The aim was to find the share of Ge replaced by Sn at which the volume per atom of Ge (diamond) reached 26.5 Å³, within 0.6 Å³. Each run was a PBEsol calculation in SIESTA. No runs were possible at settings other than 0, 25, 50, 75 and 100 %.

The first run, at 75 %, gave 32.3 Å³.
The value was above the target. With only one run the direction was unknown, so a second run followed at 25 %, giving 26.3 Å³.
This met the target within the tolerance. In all, two runs were made.